Among 9 crystals that contain hafnium, the one with a longitudinal speed of sound of 5.1 km/s, within 0.1 km/s, was sought. The longitudinal speed of sound was calculated for one candidate at a time with PET-OMat-S in UPET. Values of the mean nearest-neighbour distance, obtained in earlier calculations, are available for all candidates and are listed below.

```
candidate,structure,mean nearest-neighbour distance (Å)
HfTa3C4,C2/m,2.245
Zr7HfS4,Cm,2.655
HfWMo2N2,P4mm,2.175
Hf2TaNbC4,C2/m,2.264
HfZnN2,I4_1/amd,2.191
Hf2VNiSi4,Pm,2.440
HfVGe2,R-3m,2.568
Hf2VMn4W,R-3m,2.617
HfTi2C3,Immm,2.194
```

The selection was guided by earlier results for crystals that contain hafnium, in which a larger mean nearest-neighbour distance is mostly accompanied by a lower longitudinal speed of sound.

For HfZnN2, the first candidate, the calculation gave 5.5 km/s. The target having been exceeded, HfTa3C4 was chosen for its larger mean nearest-neighbour distance of 2.245 Å. Its calculation gave 6.2 km/s. The result for HfTa3C4 moved away from the target, contrary to the rule of thumb, so the mean nearest-neighbour distance does not alone determine the outcome. The search was continued. As the value exceeded the target, Hf2VNiSi4, whose mean nearest-neighbour distance is larger at 2.440 Å, was calculated next and gave 5.1 km/s. The result matches the target of 5.1 km/s, and the search among the crystals was ended.